This entry records a search for the number of layers at which SbBr3 (R-3) has a minimum direct gap of 2.942 eV, to within 0.020 eV. All runs use r2SCAN+D4 in VASP 6.6.1. All calculations start from geometries relaxed with r2SCAN+D3(BJ). The accessible settings are limited to 1, 2, 3 and 4 layers, and the answer is therefore confined to these values.

Starting at 2 layers, the calculation yielded 3.135 eV. As the value is too high and the direction is not yet known, a second point was calculated at 4 layers. The result was 2.941 eV. The result agrees with the target of 2.942 eV within the tolerance, so no further runs are needed. The search took two runs.